Here it is shown how the biaxial strain in the (0001) plane can be found at which the mean nearest-neighbour distance of GaInO3 (R32) equals 2.037 Å to within 0.002 Å. Each run is a calculation with PBE in VASP 6.6.1. Calculations can be run only at the following settings: -2.4, -1.2, 0, +1.2 and +2.4 %.

To begin with, a calculation is made at +2.4 %. It gives 2.081 Å. A value that is too high has been obtained. As stretching a crystal usually moves its atoms apart, the next run is made at +1.2 %. This run yields 2.069 Å. The next setting is found with a straight line through the last two runs, which meets the target at about -2.0 %. At -2.4 %, the nearest setting available, a value of 2.037 Å is obtained. The difference from the target, 2.037 Å, is now within the tolerance, so the search can be ended.

The runs are collected in the following table in the order in which they were carried out.

```
strain (%)  mean nearest-neighbour distance (Å)
2.4                                       2.081
1.2                                       2.069
-2.4                                      2.037
```